## Target maximum zone-centre phonon frequency without LO shift of Sc2InN3 (P4/mmm): scan in strain along [001] under uniaxial stress

Target: maximum zone-centre phonon frequency without LO shift of Sc2InN3 (P4/mmm) equal to 553 cm⁻¹ (tolerance 4 cm⁻¹). Varied: strain along [001] under uniaxial stress. Method: MACE-MPA-0, MACE. Runs exist for 0, +1.5, +3 and +4.5 % only. Other settings are not covered.

The search starts at 0 %, which gives 581 cm⁻¹. After the first run, at a boundary setting, the value exceeded the target. The search continues on the one remaining side with +1.5 %, which yields 555 cm⁻¹. This is within the tolerance, and the search ends.